Finding a target maximum zone-centre phonon frequency without LO shift among crystals that contain tungsten

This memo tracks a search through 15 crystals that contain tungsten for a maximum zone-centre phonon frequency without LO shift of 392.66 cm⁻¹, within 30.00 cm⁻¹. Each candidate is run separately with PET-OMat-S in UPET. For each candidate, the volume per atom from earlier calculations is listed below.

```
candidate  structure  volume per atom (Å³)
TiTa2W2C5       Imm2                  10.7
CuW2        fluorite                  16.4
VWO5            Pmma                  11.7
TiWPS          P-6m2                  15.8
VW2Si6          C2/m                  13.4
TiCuIrW         P4mm                  14.6
HfVWC2           R3m                  12.1
ZrWSe5          I4mm                  41.3
WAs           I4_1md                  16.5
Cu5IrWMo        Amm2                  13.3
WN2         P6_3/mmc                   9.7
TiWO5           Pmm2                  13.6
TaNbW2        P4/mmm                  17.1
PdWS4           Imma                  20.4
TaRhW2        P4/mmm                  16.3
```

Within crystals that contain tungsten, the maximum zone-centre phonon frequency without LO shift is mostly lower when the volume per atom is larger, based on earlier results. We lean on that here.

Our first run is on WN2, which gives 1078.19 cm⁻¹. That is too high, so we move to a crystal with a larger volume per atom: TaNbW2, at 17.1 Å³. It gives 231.70 cm⁻¹. Linear estimate from the last two results: a volume per atom of about 15.7 Å³. Among the candidates left, TiWPS is closest (15.8 Å³) and gives 387.45 cm⁻¹. So this is the one, and the search ends here.